## Searching among crystals that contain aluminium for a given minimum direct gap

The question is which of 11 crystals that contain aluminium has a minimum direct gap of 1.144 eV to within 0.200 eV. The minimum direct gap is obtained candidate by candidate from mBJ calculations in VASP. The geometries were taken from an earlier relaxation with PBEsol, a method different from the one used here.

What we know beforehand is the mean atomic mass of every candidate, listed here:

| candidate | mean atomic mass (u) |
|---|---|
| AlIn3As4 (P-43m) | 83.89 |
| Al2O3 (Pnma) | 20.39 |
| Al2GaInO6 (Cm) | 33.45 |
| GaAlAs2 (P3m1) | 61.64 |
| AlIn3Sb4 (P3m1) | 107.31 |
| MgAl2O4 (Imma) | 20.32 |
| ScAl2BiO6 (R3) | 40.39 |
| AlH3 (Pnnm) | 7.50 |
| Sc2Al3GaN6 (Cm) | 27.05 |
| NbAlO4 (P-42_1m) | 30.65 |
| Sc4Al3GaN8 (Pm) | 27.66 |

To decide which candidate to try, we rely on earlier results for crystals that contain aluminium, in which those with a higher mean atomic mass mostly have a smaller minimum direct gap. The first candidate is AlH3, whose minimum direct gap comes out at 5.306 eV. The result is too high, so we pick GaAlAs2, which has a higher mean atomic mass of 61.64 u. Its calculation gives 1.571 eV. That is too high, so the next candidate should have a higher mean atomic mass: AlIn3As4, with 83.89 u, which gives 1.140 eV. This is the crystal we were looking for, so the search ends here after three runs.